**Finding the biaxial strain in the (0001) plane that gives TaWSe4 (P-6m2) the wanted mean nearest-neighbour distance**

At what biaxial strain in the (0001) plane does the mean nearest-neighbour distance of TaWSe4 (P-6m2) come to 2.5866 Å (within 0.0020 Å)? To find out, we ran rev-vdW-DF2 calculations in VASP 6.6.1. Runs can only be done at the following settings: 0, +1.5, +3 and +4.5 %.

Our first run is at +4.5 %, with a result of 2.6104 Å. We know that stretching a crystal usually moves its atoms apart. With the current value too high, that points toward +3 %, which comes out at 2.5978 Å. From a straight line through the last two points, the target should be at roughly +1.7 %. At +1.5 %, the nearest setting, we get 2.5861 Å. This is close enough to the target of 2.5866 Å, which ends the search after three runs.